The aim was to identify, among 9 films that contain zinc, a crystal whose surface energy is 0.28 J/m² to within 0.07 J/m², with each candidate calculated in turn by PBEsol in the unnamed code.

Table entries below give the mean nearest-neighbour distance of each candidate as known from earlier calculations.

```
candidate        crystal structure    film  mean nearest-neighbour distance (Å)
Zn2SeS(010)                     Cm   7.8 Å                               2.3033
LaMg2Zn2(100)               I4/mmm   8.6 Å                               2.7167
MgZn4O5(100)                  C2/m  17.4 Å                               2.0322
MgZn4S5(100)                  Imm2   7.6 Å                               2.2801
ZnS(11-20)                  P6_3mc   3.8 Å                               2.2343
ZnHgSe2(100)                Pna2_1  14.3 Å                               2.4597
ZnSnTeSe(11-20)                R3m   4.1 Å                               2.5487
MgZn2N2(10-11)               P-3m1   5.1 Å                               2.0652
ZnAlIr4B4(110)                C2/m   8.5 Å                               2.1580
```

The choice among the candidates is guided by earlier results for films that contain zinc, in which a larger mean nearest-neighbour distance mostly came with a lower surface energy.

1. A first calculation for MgZn2N2(10-11) gives 1.06 J/m².
2. The value lies above the target, and the next candidate, MgZn4S5(100), has a larger mean nearest-neighbour distance of 2.2801 Å. It yields 0.53 J/m².
3. On a linear estimate from the two most recent results, the target corresponds to a mean nearest-neighbour distance near 2.3815 Å. The closest remaining candidate is Zn2SeS(010), at 2.3033 Å. Its result is 0.45 J/m².
4. With the result above the target, we turned to ZnHgSe2(100), whose mean nearest-neighbour distance of 2.4597 Å is larger, and found 0.25 J/m².

This crystal is therefore the one that was looked for, and the search ends after four runs.